## Dependence of the lattice parameter a of ZrHf3Se8 (single layer) on the share of Hf replaced by Sn

The question here is which share of Hf replaced by Sn gives ZrHf3Se8 (single layer) a lattice parameter a of 7.5868 Å, within 0.0100 Å. It is answered by a series of r2SCAN calculations in VASP. Calculations are available only at the settings 0, 33.3, 66.7 and 100 %.

The first run, at 100 %, gives 7.6664 Å. First run: extreme setting, value too high. Only the settings on one side remain, so 33.3 % comes next. Result: 7.6047 Å. From the last two runs, a linear estimate puts the target at roughly 14 %. At 0 %, the nearest setting available, the result is 7.5566 Å. No available setting meets the tolerance. The settings 0 % and 33.3 % are neighbours, and the target of 7.5868 Å lies between their results, but neither result is close enough. The closer of the two is 33.3 %, with 7.6047 Å. A straight line between the two results reaches the target at about 21 %.

Each run mentioned above appears in the table below, listed in the order of its calculation.

\begin{tabular}{lr}
\hline
share replaced (\%) & a (Å) \\
\hline
100 & 7.6664 \\
33.3 & 7.6047 \\
0 & 7.5566 \\
\hline
\end{tabular}